The aim is to find, among 13 crystals that contain tantalum, one with a density of states near the Fermi level of 0.71 states/eV per atom within 0.02 states/eV per atom. Candidates are calculated one by one using r2SCAN in the unnamed plane-wave code. Each candidate's mean nearest-neighbour distance has already been calculated. The values are summarised in the table below.

```
candidate  structure  mean nearest-neighbour distance (Å)
Ta2VN3         P-6m2                               2.1605
TiTaCN          P3m1                               2.1632
TiTaCN           R3m                               2.1612
ScTaMnCo        P4mm                               2.6219
ZrTaSi          Ima2                               2.6689
Zr2TaGe2      P4/mbm                               2.6570
TaSbS2         P-6m2                               2.5440
TaNbW2       Heusler                               2.7945
Ta2NbWMo2       Cmm2                               2.7577
TiTaC2         P-4m2                               2.0637
TiTaN           P3m1                               2.1226
TaSiGe        P4/nmm                               2.6958
TaVN2           Imm2                               2.1162
```

Earlier results for crystals that contain tantalum show that those with a larger mean nearest-neighbour distance mostly have a higher density of states near the Fermi level, and this guides the choice of the next candidate. We begin with Ta2VN3, which gives 0.05 states/eV per atom. The result lies below the target. We therefore move to a larger mean nearest-neighbour distance and try TaNbW2 (2.7945 Å), which gives 0.71 states/eV per atom. That matches the target within the tolerance, and the search stops.